**Matching a required band gap within crystals of space group C2/c**

This entry records a search among 8 crystals of space group C2/c for one with a band gap of 1.68 eV, within 0.10 eV. Candidates are calculated one after another with r2SCAN, using VASP. The geometries come from an earlier relaxation with PBEsol.

The table below gives the known mean atomic mass of every candidate.

| candidate | mean atomic mass (u) |
|---|---|
| Na3Bi2 | 97.39 |
| ZnGeO3 | 37.20 |
| SbO2 | 51.25 |
| In2O3 | 55.53 |
| CaTiSiO5 | 24.50 |
| Al5Cu6 | 46.93 |
| K2HfF6 | 41.19 |
| Mg2Te3O8 | 43.03 |

Earlier results for crystals of space group C2/c show that those with a higher mean atomic mass mostly have a smaller band gap, which guides the choice of candidate.

Na3Bi2 is tried first and gives 0.00 eV.

The result falls short of the target, so a crystal with a lower mean atomic mass is needed. In2O3, with 55.53 u, gives 1.69 eV.

In2O3 meets the target with 1.69 eV, after two runs.